## Which of the crystals that contain zirconium has the wanted minimum direct gap

Calculations with PBE in ABINIT, done one candidate at a time, were used to find which of 10 crystals that contain zirconium has a minimum direct gap of 3.807 eV, within 0.100 eV. All calculations use structures relaxed previously with PBEsol.

Mean atomic mass is available for all candidates beforehand:

| candidate | structure | mean atomic mass (u) |
|---|---|---|
| SrZrAl2O6 | R32 | 32.88 |
| PbZrO3 | P4mm | 69.28 |
| ZrHgCO | P3m1 | 79.96 |
| ZrHfPb2O6 | R3m | 78.01 |
| Zr3TiSe8 | P-43m | 79.44 |
| Zr3HfO8 | P-4m2 | 48.35 |
| Ba2ZrPbO6 | P4/mmm | 66.91 |
| ZrHf2O6 | P-3m1 | 60.47 |
| ZrO2 | fluorite | 41.07 |
| ZrSiO4 | I4_1/amd | 30.55 |

Previous results for crystals that contain zirconium say that a higher mean atomic mass mostly means a smaller minimum direct gap, at least within this group. The search relies on that.

I started with ZrHgCO. Result: 2.042 eV. The result is too low. ZrHf2O6, whose mean atomic mass is 60.47 u and so lower, gives 3.769 eV. That is close enough to 3.807 eV to be within the tolerance, so this crystal is the one sought.